Using Quantum ESPRESSO 7.5 with PBEsol, we searched for the biaxial strain in its plane that brought the film height of ZrPbPBr (single layer) to 7.36 Å, within a tolerance of 0.01 Å. Only the settings 0, +0.8, +1.6 and +2.4 % were available for the calculations.

The starting point was 0 %, with a result of 7.44 Å. An extreme setting was used first, and its result was too high. This left settings on one side only. Of these, +0.8 % was calculated next, with a result of 7.40 Å. Drawing a straight line through the last two points gave an estimate of about +1.60 %. The nearest available setting was +1.6 %, which gave 7.36 Å. The target of 7.36 Å was thus met within the tolerance, and no further runs were made.